At which biaxial strain in its plane does the mean nearest-neighbour distance of Al2NCl (single layer) come to 1.9392 Å, within 0.0008 Å? Calculations with PET-OMAD-S, run in UPET, are used to find out. The settings open to calculation are limited to 0, +0.75, +1.5 and +3 %.

Starting at 0 %, the result is 1.9354 Å. At this stage the result is too low. It is known that stretching a crystal usually moves its atoms apart, so the search moved to +1.5 %, which gave 1.9426 Å.

A linear estimate from the last two runs puts the target at roughly +0.79 %. The closest setting available is +0.75 %, and it gives 1.9389 Å. As this is within the tolerance around the target, the search ends.